We determine the pressure for which the lattice parameter a of La2SnS2N2 (P-6m2) equals 3.674 Å within 0.002 Å, and we do so by running PET-OMAD-S calculations in UPET 0.3.1. Our runs are limited to the settings 0, 1, 2 and 3 GPa.

The search starts at 2 GPa, where the result is 3.659 Å.

The current value is too low, and pressure usually shortens the lattice parameters. The next setting is therefore 1 GPa. It returns 3.674 Å. This meets the target of 3.674 Å within the tolerance, and the search finishes after two runs.